Target: an effective hole mass of 0.787 mₑ, within 0.020 mₑ. Candidates: 10 crystals that contain hafnium. Each is calculated with r2SCAN+D3(BJ) in GPAW 26.7.0, one at a time.

Earlier calculations give the band gap for each candidate. These values are listed below.

\begin{tabular}{lrr}
\hline
candidate & structure & band gap (eV) \\
\hline
ZrHf4S10 & C2/m & 1.272 \\
ZrHfS4 & P3m1 & 1.271 \\
HfSnS4 & P-3m1 & 1.375 \\
Hf4TiSe10 & C2/m & 0.329 \\
HfSnSe3S & P3m1 & 0.627 \\
Hf2Se3S & P3m1 & 0.780 \\
Zr2Hf3S10 & C2/m & 1.230 \\
Hf3Se5S & P31m & 0.884 \\
HfSeS & P2/m & 0.880 \\
HfSnS4 & P3m1 & 1.488 \\
\hline
\end{tabular}

Among crystals that contain hafnium, earlier results link a larger band gap to a larger effective hole mass in most cases. We use this to choose. The search begins with Hf3Se5S. The calculated effective hole mass is 0.344 mₑ. The value is below the target, so we pick a larger band gap. HfSnS4 (P3m1) has 1.488 eV and gives 0.924 mₑ. The linear estimate for the band gap is about 1.345 eV. HfSnS4 (P-3m1) comes closest among the remaining candidates, at 1.375 eV. Result: 0.892 mₑ. To bring the value down, a crystal with a smaller band gap is chosen. This is Zr2Hf3S10 (1.230 eV), which gives 0.780 mₑ. This meets the target of 0.787 mₑ. The search ends here.